At which share of Mg replaced by Ti does the entropy at 298 K of MgB2 (P6/mmm) reach 9.57 J/(K·mol of atoms), to within 0.10 J/(K·mol of atoms)? Calculations with PBEsol in Quantum ESPRESSO answer this. Runs are possible only at 0, 25, 50, 75 and 100 %.

A first run is made at 25 %. It gives 11.10 J/(K·mol of atoms). The value is above the target. With only one run the direction is unclear, so 75 % is tried next, giving 9.55 J/(K·mol of atoms). That meets the target of 9.57 J/(K·mol of atoms) within the tolerance, so no further runs are needed. Interpolated between runs, the value would be exactly 9.57 J/(K·mol of atoms) at about 74.4 %.